Which of 12 crystals that contain indium reaches a band gap of 2.5 eV, to within 0.1 eV? Candidates are calculated in turn with r2SCAN+rVV10 in VASP 6.6.1. Before these calculations, the geometries were relaxed with PBEsol.

The mean atomic mass of each candidate is already known and listed below.

| candidate | structure | mean atomic mass (u) |
|---|---|---|
| AlInCu | Fmmm | 68.4 |
| Sc4AlGaIn2N8 | Cm | 38.6 |
| AlIn3P4 | R3m | 61.9 |
| In2TeS | R-3m | 97.3 |
| YGa2InN4 | Pmmm | 49.9 |
| In2O3 | R-3c | 55.5 |
| TiInBi2O6 | Amm2 | 67.7 |
| ZnIn2Te4 | I-4 | 115.1 |
| In2CuAg3Au2 | Pmm2 | 126.3 |
| LuGa2InO6 | P-3m1 | 52.5 |
| Ga3InAs4 | Cm | 78.0 |
| ScInSi2O7 | C2/c | 29.8 |

The choice is guided by earlier results for crystals that contain indium: in these, a higher mean atomic mass mostly comes with a smaller band gap.

Ga3InAs4 comes first and gives 0.4 eV. Since the result falls short of the target, the next choice is ScInSi2O7, whose mean atomic mass of 29.8 u is lower. It yields 4.2 eV. Joining the last two points by a straight line gives about 51.4 u as the mean atomic mass for the target. Among those left, LuGa2InO6 at 52.5 u is nearest, with a result of 2.5 eV. This is the crystal sought, and the search ends.